Among 9 crystals of space group P-3m1, a longitudinal speed of sound of 3.5 km/s (tolerance 0.1 km/s) is sought. Each candidate is calculated in turn with PET-OMAD-S using UPET. Known values of mean atomic mass for the candidates:

```
candidate  mean atomic mass (u)
HfMo2N3                   68.74
ZnPb2Te3                 143.76
Cs3Br2Cl                  99.00
Hf2VN3                    74.99
Al3Co2Rh                  50.29
Ba2SnS3                   81.59
CaCd2Sb2                 101.68
Hf2TiN3                   74.48
InAg2Au                  131.88
```

The choice follows a trend seen in earlier results for crystals of space group P-3m1: where the mean atomic mass is higher, the longitudinal speed of sound is mostly lower. Run 1 is ZnPb2Te3. Its longitudinal speed of sound is 2.8 km/s. Since the value is below the target, a candidate with a lower mean atomic mass follows: InAg2Au, at 131.88 u. Result: 3.5 km/s. This is the crystal sought, and the search ends.